# Searching crystals of two elements for the desired maximum atomic spin moment

Among 16 crystals of two elements, the one with a maximum atomic spin moment of 1.92 μB, within 0.10 μB, was sought by calculating one candidate after another with PBEsol in CP2K. Each structure entered these calculations after a prior relaxation with PBE. Earlier calculations give the density of states near the Fermi level of every candidate, and these values are collected in the following table.

```
candidate,structure,DOS within 0.2 eV of the Fermi level (states/eV per atom)
Fe2Ni,P-3m1,1.19
VO2,rutile,0.50
FeCo3,P-6m2,1.03
Ni2Pd,CdI2 type,1.69
FeRu,R-3m,1.17
Ni2Pd,P6_3/mmc,2.01
Co3Cu,P-6m2,1.02
Fe5Co3,Cmmm,0.59
Au7Mo,Im-3m,1.24
Ni3Pt,Cu3Au type,1.56
CoPt,P4/mmm,1.13
Fe5Pt3,Cmmm,0.89
CoAg,WC type,1.05
Ni3Cu,I4/mmm,1.27
Fe5Ni3,Cmmm,0.78
Ti3Ag,Cu3Au type,1.84
```

Earlier results for crystals of two elements show that those with a higher density of states near the Fermi level mostly have a smaller maximum atomic spin moment, and this guided the choice of candidates.

1. The search begins with Ni3Pt, which gives a maximum atomic spin moment of 0.70 μB.
2. Since the result lies below the target, the next candidate has a lower density of states near the Fermi level. It is CoAg, at 1.05 states/eV per atom, and it gives 1.93 μB.

This crystal meets the target within the tolerance and ends the search.